It is to be determined at which biaxial strain in the (0001) plane the strain normal to the plane of Ti2Sn (P6_3/mmc) is 0.31 %, with a tolerance of 0.03 %. PET-OMat-S calculations in UPET are used for this. Only the settings -1, -0.5, +0.5 and +1 % are available for the runs.

A first run was made at +0.5 %, giving −0.15 %.
It is known that a crystal that is stretched in a plane usually gets thinner across it. As the current value is too low, −0.5 % is chosen for the next run, and a value of 0.15 % is obtained.
The linear estimate based on the last two runs is about −1.03 %. Since −1 % is the nearest available setting, it was chosen, giving 0.29 %.
With 0.29 % at −1 %, the target is reached within the tolerance after three runs.